Search for a specified net spin moment per atom among crystals of space group Pm that contain silicon

The objective is to find, among 9 crystals of space group Pm that contain silicon, a crystal whose net spin moment per atom is 0.080 μB within 0.005 μB. Each candidate is calculated separately with PBE in VASP 6.6.1. The candidates and their density of states near the Fermi level, as obtained in earlier calculations, are listed in the table below.

| candidate | DOS within 0.2 eV of the Fermi level (states/eV per atom) |
|---|---|
| Hf2Ti2VSi3 | 0.7 |
| VCoPt2Si4 | 0.6 |
| CoRuSiGe | 0.6 |
| Hf3MoSi4 | 0.5 |
| Co2Pd4SiGe2 | 0.6 |
| CoPtRu2Si4 | 0.4 |
| NiPt2RuSi4 | 0.3 |
| CoRu3Si4 | 0.6 |
| Co2Ni2PtSi3 | 0.7 |

Among crystals of space group Pm that contain silicon, a higher density of states near the Fermi level has in earlier results mostly gone with a larger net spin moment per atom. The choice of candidates is guided accordingly.

A first calculation, for CoRu3Si4, gives 0.065 μB.

Since the result falls short of the target, the next candidate should have a higher density of states near the Fermi level. This is Hf2Ti2VSi3 (0.7 states/eV per atom), which gives 0.077 μB.

This crystal matches the target of 0.080 μB within the tolerance. The search ends after two runs.